This section searches for the share of Zr replaced by Ti at which ZrHfS4 (P-3m1) has a lattice parameter c of 11.611 Å, within 0.008 Å. The runs use r2SCAN+D3(BJ) in the unnamed code. Results are available for 0, 25, 50, 75 and 100 %, and nowhere in between.

Starting at 100 % gives a value of 11.546 Å. Starting from an end of the range produced a value that was too low, so all remaining candidates lie on one side. Next in line is 75 %, with a result of 11.592 Å.

The change went the right way and fell short, so the search continues to 25 %, where the result is 11.670 Å. Between 25 % and 75 % the value passes the target. A run at 50 %, in that range, gives 11.634 Å. Although the target of 11.611 Å lies between the results for 50 % and 75 %, no available setting reaches it within the tolerance. These two settings are neighbours. The closest result belongs to 75 %, at 11.592 Å, and interpolating linearly gives about 64 % for the target.